## Effect of biaxial strain in the (111) plane on the band gap of YN (rock salt)

The question is at which biaxial strain in the (111) plane the band gap of YN (rock salt) reaches 1.09 eV, within 0.01 eV. We answer it with HSE06 calculations in VASP 6.6.1. For this question, the choice is limited to -1.5, -1, -0.5 and 0 %, since those are the only settings at which runs are possible.

Run 1 is at -1 % and yields 1.04 eV. This falls short of the target, but the direction of change is not yet known. A run at -0.5 % gives 1.07 eV. A straight line through the last two runs reaches the target at about -0.17 %. The nearest available setting is 0 %, which gives 1.10 eV. This is acceptably close to the target of 1.09 eV, so the search is complete.